## Finding the biaxial strain in the (0001) plane that gives Ge2Sb2Te5 (P-3m1) a set volume per atom

Which biaxial strain in the (0001) plane gives Ge2Sb2Te5 (P-3m1) a volume per atom of 29.742 Å³, within 0.030 Å³? Each run is a rev-vdW-DF2 calculation in VASP. Only the settings -2.25, -1.5, -0.75 and 0 % are open for runs.

First run at 0 %: 30.178 Å³.
So far the result is too high. Because stretching a crystal usually gives it more volume, the search moves to −1.5 %. The result there is 29.750 Å³.
That lies close enough to the target of 29.742 Å³, and the search stops here after two runs.